Calculations with PBE in SIESTA 5.4.2 are used to find the pressure at which the lattice parameter c of NbGa3 (I4/mmm) comes to 8.658 Å, to within 0.020 Å. Calculations are available only at 0, 5, 10 and 15 GPa.

A first calculation at 10 GPa yields 8.600 Å. The value obtained so far is too low. Since pressure usually shortens the lattice parameters, the next setting is 5 GPa, which gives 8.693 Å. The results for 5 GPa and 10 GPa, two neighbouring settings, enclose the target of 8.658 Å, and no setting between them is available. Neither result is within the tolerance. The closer one is 5 GPa, with 8.693 Å, and a straight-line estimate reaches the target at about 6.9 GPa.